### Searching crystals of space group Fm-3m for a chosen mean nearest-neighbour distance

Among 10 crystals of space group Fm-3m, one with a mean nearest-neighbour distance of 2.9388 Å within 0.0300 Å is the goal. We compute the mean nearest-neighbour distance candidate by candidate with MACE-MPA-0 in MACE. For every candidate, the mean atomic mass is available beforehand and appears in the table below.

| candidate | mean atomic mass (u) |
|---|---|
| FeAu7 | 179 |
| Ba2HfNbO6 | 64 |
| TaCo6W | 90 |
| Rb2PtBr6 | 94 |
| La2AlFeO6 | 46 |
| K2CuSbBr6 | 74 |
| Ba2BiAsO6 | 65 |
| MgIrPb2O6 | 73 |
| Ba2ZrTiS6 | 61 |
| Li6HgCl8 | 35 |

For crystals of space group Fm-3m, earlier results link a higher mean atomic mass to a larger mean nearest-neighbour distance in most cases, and the search relies on this link.

The first candidate is MgIrPb2O6, and its mean nearest-neighbour distance is 2.1295 Å. The result falls short of the target. We turn to a crystal with a higher mean atomic mass, Rb2PtBr6 with 94 u, and obtain 2.8061 Å. The value lies below the target, and FeAu7, with a higher mean atomic mass of 179 u, comes next. The calculation yields 2.9196 Å. This crystal fits the target of 2.9388 Å, and the search concludes after three runs in total.